We want the share of Bi replaced by Sb at which BiS2 (C2/m) has a mean nearest-neighbour distance of 2.4560 Å, give or take 0.0050 Å. I used rev-vdW-DF2 in VASP to find it. The settings available to me are 0, 25, 50, 75 and 100 %, and nothing in between.

The first run, at 25 %, gives 2.4442 Å.

That lies below the target. A second run at 0 % was needed to find the direction. It gives 2.4699 Å. I ran out of settings to try. The target of 2.4560 Å is bracketed by 0 % and 25 %, which sit next to each other. Neither result is close enough. The best available is 25 %, at 2.4442 Å. Drawing a straight line between the two results, the target would fall at about 14 %.